### Finding the thickness of a film with (100) faces that gives Ag2S3 (Fdd2) the wanted ionisation energy

To find the thickness of a film with (100) faces that gives Ag2S3 (Fdd2) an ionisation energy of 5.47 eV (within 0.01 eV), I ran VASP with r2SCAN at several settings. We can only run it at 6, 9, 12 and 15 Å.

I began with a run at 9 Å. It came out at 5.71 eV. That is too high. One run doesn't tell which way to go, so I ran a second one at 12 Å. It gave 5.63 eV. The value moved the right way but didn't get there. So I pushed on to 15 Å, which gave 5.47 eV. This lies within the tolerance of the target. The search took three runs.

Here are all the runs, in the order I made them.

<table>
<tr><th>thickness (Å)</th><th>ionisation energy (eV)</th></tr>
<tr><td>9</td><td>5.71</td></tr>
<tr><td>12</td><td>5.63</td></tr>
<tr><td>15</td><td>5.47</td></tr>
</table>